Tuning the thickness of a film with (11-20) faces to reach a chosen electron affinity in MgZnO2 (R-3m)

Here is the question. At which thickness of a film with (11-20) faces does the electron affinity of MgZnO2 (R-3m) reach 3.394 eV, within 0.005 eV? We answer it with HSE06 calculations in VASP 6.6.1. Before these calculations, the crystal structures had been relaxed. The method for that was PBE. There are runs at 4.6, 6.1, 7.6 and 9.1 Å. Those are the only settings we can use.

We start at 6.1 Å. The result is 3.405 eV.

That is too high. One run does not tell us which way to go, so we try 7.6 Å. It gives 3.393 eV. This is close enough to 3.394 eV. We are done, after two runs.